This search looks for the biaxial strain in the plane normal to [001] at which the pressure of PbO2 (rutile) comes to -1.7 GPa, within 0.1 GPa. Each run uses PBE in the unnamed plane-wave code. Only the values +0.6, +1.2, +1.8, +2.4 and +3 % can be sampled in the calculations.

The starting point is +3 %. It gives -2.4 GPa. The last value was too low. It is known that stretching a crystal lowers the pressure in it. This points to +2.4 % as the next setting. The run gave -2.0 GPa. From a straight line through the last two points, the target lies at about +1.95 %. The run at +1.8 % gives -1.5 GPa. None of the available settings fits. The target of -1.7 GPa lies between the results of the neighbouring settings +1.8 % and +2.4 %. Neither is close enough. The best is +1.8 %, which gives -1.5 GPa. By a straight line, the target would be reached at about +2.04 %.